Finding the biaxial strain in the (10-10) plane at which Al3Ga3SbAs5 (P3m1) reaches a chosen strain normal to the plane

At what biaxial strain in the (10-10) plane does the strain normal to the plane of Al3Ga3SbAs5 (P3m1) come to 1.36 %, within 0.20 %? Calculations with SevenNet-l3i5 in SevenNet will settle this. The calculations are limited to a fixed set of settings, namely -3, -1.5, +1.5 and +3 %, and no values in between are available.

At -3 %, the starting point, the result is 2.56 %.

The value so far is too high. Since a crystal that is stretched in a plane usually gets thinner across it, the next setting should lie on the side this indicates, and so we take +1.5 %, which gives -1.17 %.

The straight line through the two most recent results crosses the target close to -1.6 %. So we run at -1.5 %, the nearest setting, and get 1.24 %.

This result is within the tolerance, so the search is finished.